# Finding a crystal with a chosen band gap among crystals that contain tin

In this exercise we search among 15 crystals that contain tin for one whose band gap is 1.02 eV within 0.07 eV. Each candidate is calculated in turn with HSE06@PBE in GPAW. The crystal structures used here had been relaxed beforehand with another method, PBE+D3(BJ). The mean atomic mass is already known for every candidate and is listed in the table below.

```
candidate         mean atomic mass (u)
HfSnCl8 (P2)                        58
SnS2 (P6_3mc)                       61
SnS2 (CdI2 type)                    61
SnSeS (P2/m)                        77
MgZnSn2O4 (I4mm)                    49
CdSnS2 (R3m)                        74
ZnSnO2 (Imma)                       54
Hf2PtSnS8 (P2/m)                    77
Sn3PbO4 (I4mm)                      78
Hf3SnSe8 (P-3m1)                   107
Pt2SnSe3S3 (Cm)                     94
ZrHfSn2S8 (Pm)                      64
ZrSnSe3S (Cm)                       80
Sn3Se2S4 (C2/m)                     71
PtSn2SeS5 (P3m1)                    75
```

Earlier results for crystals that contain tin show that mean atomic mass and band gap mostly move in opposite directions, so that a higher mean atomic mass tends to go with a smaller value of band gap. We use this to guide the choice among the candidates. For SnS2 (P6_3mc), our first candidate, the result is 1.88 eV. The value lies above the target, so the next candidate should have a higher mean atomic mass. We take Hf2PtSnS8, with 77 u, and obtain 1.51 eV. If the last two results are joined by a straight line, the target falls at a mean atomic mass of about 98 u. The remaining candidate closest to this is Pt2SnSe3S3, with 94 u, and we find 0.52 eV. From a linear estimate through the last two results, the target should lie at a mean atomic mass near 85 u. Of the candidates still open, ZrSnSe3S at 80 u is nearest. It gives 1.07 eV. We have therefore found the crystal we were looking for, after four runs in total.